Adjusting the density of states near the Fermi level of ZrHf4N5 (Immm) by varying the share of N replaced by C

Which share of N replaced by C brings the density of states near the Fermi level of ZrHf4N5 (Immm) to 0.137 states/eV per atom, within 0.003 states/eV per atom, was established by successive r2SCAN calculations with VASP 6.6.1. Calculations are available only at 0, 20, 80 and 100 %, so the search is confined to these settings.

The value obtained at 20 %, the starting point, is 0.271 states/eV per atom. Since the value exceeds the target and one run gives no indication of direction, the next calculation is placed at 80 %, yielding 0.136 states/eV per atom. That result falls within the tolerance, which brought the search to an end. The runs suggest, on interpolation, that exactly 0.137 states/eV per atom is reached at about 79.6 %.